Calculations with rev-vdW-DF2 in VASP, performed for one candidate at a time, were used to find which of 11 crystals of four elements has an effective hole mass of 1.218 mₑ, within 0.040 mₑ. Prior to these calculations, all structures were relaxed with r2SCAN.

Below, the candidates are listed together with their minimum direct gap, taken from earlier calculations.

| candidate | minimum direct gap (eV) |
|---|---|
| BaHf2SnO6 (P4/mmm) | 2.997 |
| AlGa3InN5 (R3m) | 0.795 |
| Zn2CdHgS4 (R3m) | 0.544 |
| Al2CuAsSe2 (I-4m2) | 0.732 |
| Lu2ScAlO6 (C2/m) | 3.873 |
| Ti2GaPt2Sb (I-42d) | 0.738 |
| Ga2InBN4 (P3m1) | 0.961 |
| AlGa3InP5 (R3m) | 1.010 |
| SrCaTi2O6 (I4mm) | 1.922 |
| YScInN3 (I4mm) | 0.661 |
| MgZn5Te5S (P3m1) | 0.553 |

The choice of the next candidate was based on earlier results for crystals of four elements, in which a larger minimum direct gap mostly accompanies a larger effective hole mass.

Starting with YScInN3, we obtain an effective hole mass of 0.384 mₑ. Next, BaHf2SnO6 was chosen for its larger minimum direct gap of 2.997 eV, since the previous value was too low. It yields 0.533 mₑ. Being too low, the value calls for a larger minimum direct gap. For Lu2ScAlO6, with 3.873 eV, the result is 1.235 mₑ. This crystal is therefore the one sought, and the search ended after three runs.